For Sc3InN4 (C2/m), we look for the biaxial strain in the (100) plane that brings the mean nearest-neighbour distance to 2.251 Å, within 0.001 Å. The runs are done with SevenNet-l3i5+D3(BJ) in SevenNet 0.13.0. Runs can only be done at -0.8, 0, +0.8 and +1.6 %. Nothing in between is available.

Starting at 0 %, the calculation returns 2.244 Å.

The value so far is too low. Since stretching a crystal usually moves its atoms apart, the next run moves to +0.8 %, which gives 2.251 Å.

This meets the tolerance, which ends the search after two runs.